The aim is to find the pressure that brings the lattice parameter c of CaTi2PbO6 (P4/mmm) to 3.893 Å, to within 0.003 Å. Each run is a calculation with PBE in VASP 6.6.1. Calculations are available only at 0, 2, 4 and 8 GPa.

A first run at 0 GPa yields 3.923 Å. So far the value is too high. It is known that pressure usually shortens the lattice parameters, and this points to 2 GPa as the next setting. The calculation there gives 3.908 Å.

On a straight line through the last two runs, the target falls at roughly 4.0 GPa. The next run is therefore at 4 GPa, which gives 3.895 Å. Since the value is now within the tolerance, no further runs are needed. The search took three runs in all.